Search among crystals of four elements for a set effective hole mass

Which of 10 crystals of four elements has an effective hole mass of 0.345 mₑ, within 0.040 mₑ? We calculate the effective hole mass one candidate at a time with optB88-vdW in SIESTA.

Below is the band gap of each candidate, as obtained in earlier calculations.

| candidate | band gap (eV) |
|---|---|
| Ba2HfTiO6 (Fm-3m) | 2.38 |
| LiLu4ScS8 (F-43m) | 1.92 |
| CsGeI2Cl (Pmm2) | 0.79 |
| LuAlGa2O6 (R3) | 2.76 |
| Ta2Sn2Pb4O13 (Imm2) | 1.43 |
| La2CdP2Te (P-6m2) | 1.10 |
| Rb2Pt3Se2S2 (Cmmm) | 0.99 |
| AlGaInP3 (P3m1) | 0.77 |
| TiTl2As2S6 (P-3) | 0.87 |
| Zn4CdSe2S3 (R3m) | 1.31 |

Earlier results for crystals of four elements show that those with a larger band gap mostly have a larger effective hole mass. This guides the choice of candidates.

We begin with Ba2HfTiO6, which gives 1.196 mₑ. The result exceeds the target. We move to a smaller band gap and take Zn4CdSe2S3 (1.31 eV), which yields 0.358 mₑ. With this, the crystal that was looked for is found.